Our aim was to find a candidate among 10 films with (010) faces that contain oxygen with an electron affinity within 0.20 eV of 3.61 eV. The calculations were done one crystal at a time in SIESTA with PBE. The geometries were relaxed first, using PBEsol, and then kept fixed for these calculations. Earlier calculations give us the band gap of each candidate, listed in the following table.

| candidate | crystal structure | film | band gap (eV) |
|---|---|---|---|
| Ba2LaNbO6(010) | C2/m | 12.1 Å | 2.95 |
| ZrGeO4(010) | Cmmm | 16.7 Å | 0.90 |
| La3YO6(010) | Cm | 7.7 Å | 3.37 |
| BaSrZn2S2O2(010) | Amm2 | 3.9 Å | 3.22 |
| LaTaO4(010) | Cmc2_1 | 14.7 Å | 3.25 |
| Zn3CdO4(010) | Cm | 5.0 Å | 1.50 |
| HfGeO4(010) | P2_1/m | 5.8 Å | 4.51 |
| Na2PbO2(010) | P2_12_12_1 | 13.5 Å | 2.24 |
| SnSiO4(010) | Cmmm | 6.4 Å | 1.65 |
| Ta2O5(010) | Pmmn | 6.5 Å | 1.83 |

For films with (010) faces that contain oxygen, a larger band gap usually goes along with a smaller electron affinity, based on earlier results. This helped us choose the next candidate.

1. The first candidate is Ba2LaNbO6(010), and its electron affinity comes out as 1.75 eV.
2. The value is below the target, so we picked SnSiO4(010), which has a smaller band gap (1.65 eV). Its result is 5.83 eV.
3. The linear estimate from the last two results is a band gap of about 2.36 eV. We chose Na2PbO2(010), the nearest of those left at 2.24 eV, and got 1.42 eV.
4. A straight line through the last two results puts the target at a band gap of about 1.95 eV. Of the candidates left, Ta2O5(010) comes nearest (1.83 eV), and it gives 3.58 eV.

This matches 3.61 eV within the tolerance, so the search is over.